Matching a wanted effective hole mass within crystals of two elements

Among 11 crystals of two elements, we look for an effective hole mass of 2.49 mₑ within 0.09 mₑ, calculating one candidate after another with LDA in GPAW 26.7.0. All crystals entered the calculations in structures previously relaxed with PBEsol. Known values of the band gap, from earlier calculations, are as follows:

```
candidate    structure  band gap (eV)
Si5Ge             P2/m            0.4
ZnF2            P3_121            3.6
SrSe         rock salt            2.0
SiO2          I4_1/amd            6.1
CeO2          fluorite            1.9
SiO2              Fddd            5.5
NaS              P-62m            0.7
RbTe              Pbam            0.8
KCl          rock salt            4.7
BeSe       zinc blende            3.6
PbF2              Pnma            4.1
```

Earlier results for crystals of two elements show that those with a larger band gap mostly have a larger effective hole mass. This guides the choice of candidates. First, Si5Ge: the result is 0.20 mₑ. Too low. The next choice is SiO2 (Fddd), whose band gap of 5.5 eV is larger, and its result is 2.30 mₑ. A linear estimate from the last two results gives a band gap of about 6.0 eV. The closest remaining candidate is SiO2 (I4_1/amd), at 6.1 eV, which yields 2.47 mₑ. That meets the target of 2.49 mₑ within the tolerance. The search ends here, after three runs.